## Selecting from crystals that contain ruthenium by mean nearest-neighbour distance

From a set of 15 crystals that contain ruthenium, a crystal with a mean nearest-neighbour distance of 2.0950 Å, within 0.0300 Å, is to be found. For this, PBEsol calculations in VASP 6.6.1 are carried out on one candidate after another.

The candidates are listed below together with their mean atomic mass, which is known in advance.

| candidate | mean atomic mass (u) |
|---|---|
| RuN (zinc blende) | 57.5 |
| RuSi (P6_3/mmc) | 64.6 |
| HfRuB (P-62m) | 96.8 |
| Ti2RuMoN2 (Imm2) | 53.5 |
| Ru4Mo (P-6m2) | 100.0 |
| LaYRu6Si4 (P6/mmm) | 78.9 |
| Ir2RuWO8 (Cmm2) | 66.4 |
| Al4CuRu (P2_1/m) | 45.4 |
| NiRuGe4 (R-3m) | 75.0 |
| Al4Co4NiRu (P4/mmm) | 50.3 |
| Hf2Ru3N5 (I4/mmm) | 73.0 |
| TaNbCo2Ru2 (Imm2) | 99.0 |
| MgZrInRu (F-43m) | 82.9 |
| TiNi2RuSi8 (Cmmm) | 40.9 |
| MgRuO3 (R-3) | 34.7 |

Earlier results show a trend for crystals that contain ruthenium: those with a higher mean atomic mass mostly have a larger mean nearest-neighbour distance. Candidates are chosen with this in mind.

1. The first crystal taken up is Ru4Mo, and its mean nearest-neighbour distance is found to be 2.6471 Å.
2. To bring the result down, a candidate with a lower mean atomic mass is needed. The next calculation is for RuN, with a mean atomic mass of 57.5 u, and gives 1.9486 Å.
3. A linear estimate through the last two points indicates a mean atomic mass of about 66.4 u for the target. The remaining candidate nearest to this is Ir2RuWO8, at 66.4 u, which gives 1.9521 Å.
4. As the value is too low, a candidate with a higher mean atomic mass is selected, namely LaYRu6Si4, with 78.9 u. Its result is 2.5379 Å.
5. Joining the last two results by a straight line places the target near a mean atomic mass of 69.4 u. Among the candidates left, Hf2Ru3N5 (73.0 u) is the closest, and its calculation yields 2.1043 Å.

This crystal is therefore the one sought, and the search ends here.